## Picking a crystal with a set minimum direct gap from crystals of space group Imm2

Which of 11 crystals of space group Imm2 has a minimum direct gap of 4.554 eV, within 0.100 eV? The minimum direct gap is calculated for one candidate at a time, with HSE06@PBE in GPAW 26.7.0. All geometries had been relaxed with PBE prior to the calculations reported here. The table below lists the mean atomic mass of each candidate, which is already known.

```
candidate   mean atomic mass (u)
Al5As2P3                    37.8
AlB2N3                      15.1
Ga2SeS2                     56.5
B3PN2                       15.2
Zn3SO2                      43.4
SnPb2Te2Se                 144.5
CaHfAl2O6                   36.9
Mg4CdSe4S                   55.8
NaNO2                       17.2
Al7As6P                     47.8
Ge2N2O                      37.9
```

For crystals of space group Imm2, earlier results suggest that the mean atomic mass and the minimum direct gap tend to move in opposite directions. Candidates with a higher mean atomic mass are therefore expected to have a smaller minimum direct gap.

1. Calculating Zn3SO2 first gives a minimum direct gap of 1.631 eV.
2. Too low. A lower mean atomic mass should help, so AlB2N3 (15.1 u) comes next and yields 4.728 eV.
3. A linear estimate from the last two results places the target near a mean atomic mass of 16.7 u. The closest remaining candidate is NaNO2 (17.2 u), which yields 4.605 eV.

This crystal meets the target within the tolerance, which ends the search after three runs.